Finding the biaxial strain in the (0001) plane at which RhTe2 (CdI2 type) reaches a target in-plane stress

Target: an in-plane stress of −3.67 GPa (tolerance 0.30 GPa) for RhTe2 (CdI2 type), to be reached by adjusting the biaxial strain in the (0001) plane. Method r2SCAN+rVV10, code VASP. The available settings are -2.4, -1.2, +1.2 and +2.4 %, and runs at any other setting are not possible.

The first run, at −1.2 %, gives −1.76 GPa. The current value is too high. Since more stretching needs more tensile stress, the next run uses −2.4 %, which gives −3.64 GPa. That meets the target of −3.67 GPa. Search complete.